The task: find, among 12 crystals that contain tin, a crystal whose density equals 9.7 g/cm³ to within 0.2 g/cm³. PBEsol calculations in Quantum ESPRESSO 7.5 handle one candidate at a time. For each candidate, the mean atomic mass is already known:

```
candidate   structure  mean atomic mass (u)
SnO2             C2/c                    50
CdSnS2           R-3m                    74
Cd2SnPb2S5        R3m                    92
Ni3AuSn4         P2/m                   106
BaSnSO2        P4/mmm                    64
ZrHf2SnO8        Immm                    58
Ni3Ag3Sn2          Pm                    92
Cu2SnTe3         Imm2                   105
Si3Sn2C          P3m1                    56
Na2MoSnO6         R-3                    36
Cu2ZnSnSe4      I-42m                    78
SnSeSN2         I-4m2                    52
```

Among crystals that contain tin, a higher mean atomic mass mostly goes with a higher density, according to earlier results. This guides our choice of candidates.

We start with SnSeSN2, which gives 5.6 g/cm³. Too low, so we turn to a higher mean atomic mass and pick Cu2SnTe3 (105 u). The result is 6.2 g/cm³. The result falls short of the target. Next comes Ni3AuSn4, whose mean atomic mass is higher at 106 u, and it yields 9.8 g/cm³. With this the target 9.7 g/cm³ is reached, and this crystal is our answer. The search uses three runs.